Our question is which of 11 crystals that contain tin has a minimum direct gap of 1.289 eV, allowing a tolerance of 0.100 eV. We calculate the minimum direct gap with PBE+D3(BJ) in GPAW 26.7.0, one candidate after another.

The mean nearest-neighbour distance of each candidate is already known from earlier calculations, and the table below lists it.

```
candidate         mean nearest-neighbour distance (Å)
ZrSn2S6 (P-3m1)                                2.5704
CaSnO2 (P4mm)                                  2.2069
TiSnF8 (Cmmm)                                  1.8893
MgSnO3 (P4mm)                                  2.0097
HfSnS4 (P-3m1)                                 2.5597
Sn3SeS5 (R3)                                   2.5921
SnPb3O4 (Pm)                                   2.2100
GeSn2Se6 (R-3)                                 2.6189
BaSnF4 (P4/nmm)                                2.3426
Sn3Se4S2 (P-3m1)                               2.6682
SiSn3S8 (C2/m)                                 2.4408
```

Earlier work on crystals that contain tin shows a trend that helps here, since a larger mean nearest-neighbour distance tends to come with a smaller minimum direct gap. Following this trend, we can pick the next candidate more sensibly. A first calculation for TiSnF8 gives 3.674 eV. Since the result is too high, the next candidate should have a larger mean nearest-neighbour distance. ZrSn2S6, at 2.5704 Å, gives 1.466 eV. Estimate by straight line: mean nearest-neighbour distance ≈ 2.6250 Å. Next GeSn2Se6 (2.6189 Å): 0.485 eV. A linear estimate from the last two results gives a mean nearest-neighbour distance of about 2.5792 Å. The closest remaining candidate is Sn3SeS5, at 2.5921 Å. The result is 1.305 eV. This result, 1.305 eV for Sn3SeS5, is close enough to 1.289 eV, so the search is complete after four runs.